This section searches 8 films with (110) faces for an ionisation energy of 7.2 eV within 0.1 eV. Each candidate is calculated in turn with PBE+D3 in SIESTA. The crystal structures come from an earlier relaxation with PBE.

For each candidate, the band gap is already known from earlier calculations:

| candidate | crystal structure | film | band gap (eV) |
|---|---|---|---|
| Na2LiGaAs2(110) | Cmce | 4.6 Å | 0.9 |
| ZnGeP2(110) | I-42d | 3.9 Å | 1.3 |
| SiGeO4(110) | C222_1 | 15.2 Å | 3.9 |
| GaP(110) | zinc blende | 5.8 Å | 0.5 |
| GeSnO4(110) | I4_1md | 9.4 Å | 1.4 |
| Mg2As2O7(110) | C2/m | 15.5 Å | 3.1 |
| SiO2(110) | C222_1 | 13.2 Å | 1.5 |
| In2Si2O7(110) | C2/m | 10.5 Å | 2.0 |

For films with (110) faces, earlier results link a larger band gap to a mostly higher ionisation energy, and the search relies on this link. The first candidate is GaP(110), and its ionisation energy comes out as 5.3 eV. To bring the result up, we take a crystal with a larger band gap, namely In2Si2O7(110) at 2.0 eV. Its result is 7.1 eV. The value lies within the tolerance, so this is the crystal in question and no further candidates need checking.